### The ionisation energy across films with (001) faces: looking for a given value

The goal is to find which of 11 films with (001) faces has an ionisation energy of 4.80 eV, within 0.09 eV. The ionisation energy is calculated with PBE in VASP, one candidate at a time. The crystal structures had been relaxed with PBEsol before these calculations.

For each candidate, the band gap is already known from earlier work. The table shows these values.

| candidate | crystal structure | film | band gap (eV) |
|---|---|---|---|
| InSb(001) | Pa-3 | 7.9 Å | 0.5 |
| Mg2ZnO3(001) | I4/mmm | 19.0 Å | 2.2 |
| LiAlO2(001) | P4_12_12 | 4.7 Å | 3.5 |
| LiMgN(001) | Pnma | 10.0 Å | 0.4 |
| K2Na3Cl5(001) | – | 14 Å, K at the surface | 4.7 |
| SiGe(001) | C2/c | 11.1 Å, H-capped | 1.2 |
| NaCl(001) | – | 14 Å, Na at the surface | 5.1 |
| Ge(001) | P4_32_12 | 5.3 Å, H-capped | 1.9 |
| PtP2(001) | Pa-3 | 5.7 Å | 0.5 |
| ScTaO4(001) | C2/m | 6.5 Å | 3.9 |
| Al2Ge2O7(001) | C2/c | 13.7 Å | 3.4 |

Among films with (001) faces, a larger band gap mostly goes with a higher ionisation energy. This is known from earlier results. It helps us choose the next candidate. I started with InSb(001). The calculation gives 4.41 eV. This result is too low. So the next candidate should have a larger band gap. I chose SiGe(001), with a band gap of 1.2 eV. It gives 4.83 eV. This crystal meets the target. No further candidates need to be checked.